### Which strain along [010] under uniaxial stress gives K6Si2O7 (P2_1/c) the volume per atom we want?

At which strain along [010] under uniaxial stress does the volume per atom of K6Si2O7 (P2_1/c) reach 16.876 Å³, within 0.009 Å³? I answer this with PET-OMAD-S calculations in UPET. I can only run the calculations at 0, +0.8, +1.6 and +2.4 %, so the answer must be picked from these settings.

My first run, at 0 %, gives 16.861 Å³. With the value too low, I look at what we know: stretching a crystal usually gives it more volume. This points me to +0.8 %, and that run gives 16.904 Å³. The search ends without a match. The target of 16.876 Å³ lies between the results for 0 % and +0.8 %, which are neighbours, yet both miss the tolerance. I report 0 % as the closest, with 16.861 Å³. Interpolating linearly between the two gives about +0.28 %.